**Finding the strain along [110] under uniaxial stress that gives Ni (fcc) the right mean nearest-neighbour distance**

At what strain along [110] under uniaxial stress does Ni (fcc) arrive at a mean nearest-neighbour distance of 2.4649 Å, give or take 0.0030 Å? The search below answers this with PBE calculations in SIESTA. Because runs can only be performed at -2.25, -1.5, -0.75 and 0 %, the question comes down to choosing among these settings.

The first run, at 0 %, gives 2.4845 Å. It is known that stretching a crystal usually moves its atoms apart. Since the value found so far is too high, the search shifts accordingly to −0.75 %, where the result is 2.4663 Å. This is within the tolerance of the target value, so no further runs are needed.